The question is at which biaxial strain in the (001) plane the minimum direct gap of HfO2 (I4_1/amd) reaches 4.57 eV, within 0.01 eV. This is answered by calculations with PBEsol in FLEUR. Only a fixed set of settings can be used for the runs, namely -1, -0.5, 0, +0.5 and +1 %.

The initial run was done at 0 % and yields 4.63 eV. As the result is too high and the direction is not yet clear from one point, −1 % was tried as well. This gives 4.75 eV. From a straight line through the two most recent results, the target should be met near +0.50 %. The run was made at +0.5 %, the nearest possible setting, giving 4.57 eV. That lies within the tolerance, and no further runs were needed.